Searching crystals that contain europium for a wanted transverse speed of sound

Goal: a transverse speed of sound of 2.458 km/s, within 0.040 km/s, among 12 crystals that contain europium. Method: MACE-MPA-0 in MACE, applied to one candidate after another.

The following table lists the volume per atom of the candidates. All values come from earlier calculations.

| candidate | structure | volume per atom (Å³) |
|---|---|---|
| BaEuO2 | P4/mmm | 19.54 |
| Eu3Zn6AsP5 | P31m | 20.20 |
| EuS | rock salt | 25.12 |
| EuSe | rock salt | 28.69 |
| EuTe | rock salt | 34.74 |
| EuZn2AsP | P3m1 | 20.94 |
| EuTlSeS | R3m | 29.24 |
| NaEuGa6 | P4/mmm | 20.56 |
| EuZnS2 | R-3m | 20.95 |
| Eu2TeS | P4/mmm | 30.50 |
| EuO | rock salt | 16.42 |
| Eu2Al3In | R-3m | 23.38 |

Among crystals that contain europium, a larger volume per atom mostly goes with a lower transverse speed of sound. Earlier results show this. It guides which candidate to try next.

1. Starting with EuTe, we obtain 1.912 km/s.
2. The result is too low. EuSe has a smaller volume per atom, namely 28.69 Å³. It comes out at 2.110 km/s.
3. Drawing a straight line through the last two results gives about 18.06 Å³ for the volume per atom. Of those left, BaEuO2 (19.54 Å³) is nearest: 2.583 km/s.
4. Linear estimate from the last two results: volume per atom about 21.96 Å³. Closest remaining candidate EuZnS2 (20.95 Å³) gives 1.649 km/s.
5. The linear estimate from the last two results is a volume per atom of about 19.73 Å³. Among the remaining candidates, Eu3Zn6AsP5 is nearest, with 20.20 Å³. The result is 2.453 km/s.

This crystal is the one sought. The search took five runs.